Our target is an ionisation energy of 4.443 eV, with a tolerance of 0.100 eV. The candidates are 11 films that contain oxygen. We compute their ionisation energies one by one with PBE in Quantum ESPRESSO. Earlier calculations provide one number per candidate, the mean nearest-neighbour distance. The table shows them.

```
candidate     crystal structure    film  mean nearest-neighbour distance (Å)
ZrO2(100)              P4_2/nmc   7.2 Å                                2.022
SiGeO4(010)                Cmmm   9.3 Å                                1.814
GaBiO3(001)                C2/m  20.7 Å                                2.049
HfTiO4(001)                C2/m  19.5 Å                                1.906
LaNbO4(001)              I4_1/a   8.8 Å                                1.963
ZnSn2O5(001)               Cmcm  15.6 Å                                2.017
NaLuO2(001)            I4_1/amd   5.0 Å                                2.171
LiInO2(001)            I4_1/amd   9.5 Å                                2.177
YAlO3(11-20)               R-3c   5.3 Å                                1.930
GeSnO4(010)              P2_1/c   9.4 Å                                1.909
SnPbO2(110)                Imma   5.9 Å                                2.185
```

Earlier results for films that contain oxygen show a trend. Those with a larger mean nearest-neighbour distance mostly have a lower ionisation energy. We use this to guide the choice. A first calculation for LiInO2(001) yields an ionisation energy of 5.219 eV. The last result lies above the target. We pick SnPbO2(110), since its mean nearest-neighbour distance of 2.185 Å is larger. Its result is 4.435 eV. The result agrees with the target 4.443 eV within the tolerance. The search ends with this crystal after two runs.